This section describes a search among 8 crystals that contain hafnium for a formation energy of -1.0421 eV/atom, allowing 0.1000 eV/atom. Candidates are calculated one at a time with WC in SIESTA 5.4.2. As a starting point, earlier calculations supply the mean nearest-neighbour distance of each candidate, summarised below.

| candidate | mean nearest-neighbour distance (Å) |
|---|---|
| HfTiMoSi6 (P2) | 2.5551 |
| HfO2 (P2_1/c) | 2.0699 |
| Sr2HfNbO6 (I4/m) | 2.1467 |
| ScHfSi (P6_3/mmc) | 2.7570 |
| Hf2N2O (I4/mmm) | 2.0164 |
| Sr2HfTiO6 (Amm2) | 2.0842 |
| Zr3HfN4 (Pm-3m) | 2.2768 |
| HfSn (P2_13) | 2.9264 |

For crystals that contain hafnium, earlier results indicate that the formation energy is mostly higher where the mean nearest-neighbour distance is larger. The choice of candidates follows this trend.

1. The search opens with HfO2, which gives -3.6992 eV/atom.
2. Since the value is too low, we choose ScHfSi, which has a larger mean nearest-neighbour distance of 2.7570 Å. The calculation yields -0.5616 eV/atom.
3. A linear estimate based on the last two points places the target at a mean nearest-neighbour distance of roughly 2.6518 Å. We therefore calculate HfTiMoSi6, whose mean nearest-neighbour distance of 2.5551 Å is closest, and obtain -0.5912 eV/atom.
4. We are above the target, so a crystal with a smaller mean nearest-neighbour distance comes next. For Zr3HfN4, with 2.2768 Å, the value is -2.1891 eV/atom.

At this point the search has come up empty. Read through the rule that steered the search, the results so far suggest that the crystal we want should have a mean nearest-neighbour distance between 2.2768 Å and 2.5551 Å. None of the candidates we have not yet tried has a value in that window. Of all the crystals computed, HfTiMoSi6 came closest, at -0.5912 eV/atom.